Using PBE in GPAW 26.7.0, we calculate the shear modulus of 11 crystals of space group Pm-3m that contain selenium one by one until a value of 37 GPa, within 1 GPa, is found. The following table gives the volume per atom for each candidate. All values come from earlier calculations.

```
candidate	volume per atom (Å³)
Ba4TeSe3	39.1
CdPb3Se4	28.4
Pb4SeS3	27.8
CaPb3Se4	29.2
Ba4Se3O	34.2
Ge3PbSe4	24.7
Ba4Se3S	36.3
ScPb3Se4	27.9
Mg3ZnSe4	20.5
Cd3PbSe4	25.1
Sc3PbSe4	23.0
```

Among crystals of space group Pm-3m that contain selenium, a larger volume per atom mostly goes with a lower shear modulus, as earlier results show. This tells us which candidates to try first.

Our first calculation is for Ba4Se3S, and the result is 22 GPa.

Too low. Following the rule of thumb, we move to a smaller volume per atom and calculate Ge3PbSe4 (24.7 Å³), which gives 37 GPa.

With this value inside the tolerance, the search is complete after two runs, and this crystal is the one sought.